## Search among crystals that contain zinc for a target transverse speed of sound

Target: a transverse speed of sound of 1.69 km/s, within 0.06 km/s. Candidates: 16 crystals that contain zinc. Method: LDA in CP2K, one candidate per run.

Values of mean nearest-neighbour distance for each candidate, from earlier calculations, are listed below.

```
candidate   structure  mean nearest-neighbour distance (Å)
HgZnTe2        P6_3mc                                 2.66
Zn5HgS6          P3m1                                 2.31
Zn2CdSeS2       I-4m2                                 2.37
Zn2TeSe         P-4m2                                 2.49
Zn4TeSe3         Pmm2                                 2.44
ZnHgS2           P3m1                                 2.35
CdZnS2           P3m1                                 2.35
ScZnInO4          R3m                                 2.01
Zn3CdO4         P-4m2                                 1.98
ZnCd2Te3         P3m1                                 2.70
ZnCd2S3          Imm2                                 2.37
ZnGa2SiAs4      I-42m                                 2.38
ZnInCuSe3          Cm                                 2.41
ZnP4           P2_1/c                                 2.22
Zn2SeS          P-4m2                                 2.34
Zn3Hg2SeS4       Imm2                                 2.37
```

Earlier results for crystals that contain zinc show that those with a larger mean nearest-neighbour distance mostly have a lower transverse speed of sound. This guides the choice of candidates.

Zn2SeS is calculated first and gives 2.62 km/s. Since the value is above the target, ZnCd2Te3 is chosen next for its larger mean nearest-neighbour distance of 2.70 Å. It yields 1.73 km/s. This meets the target of 1.69 km/s, so the search ends with this crystal after two runs.